### Dependence of the volume per atom of ZrO2 (P4_2/nmc) on pressure

The aim is the pressure giving ZrO2 (P4_2/nmc) a volume per atom of 11.069 Å³, within 0.020 Å³, found by PBE calculations in VASP. Values exist only at 0, 2.5, 5 and 7.5 GPa, with no intermediate settings.

At 0 GPa the result is 11.533 Å³. The result is too high, and because pressure lowers the volume per atom, the correction points toward 2.5 GPa. The run there gives 11.362 Å³. By a straight line through the two latest runs, the target lies at about 6.8 GPa, so 7.5 GPa is next, giving 11.063 Å³. This is within the tolerance of the target, and the search ends.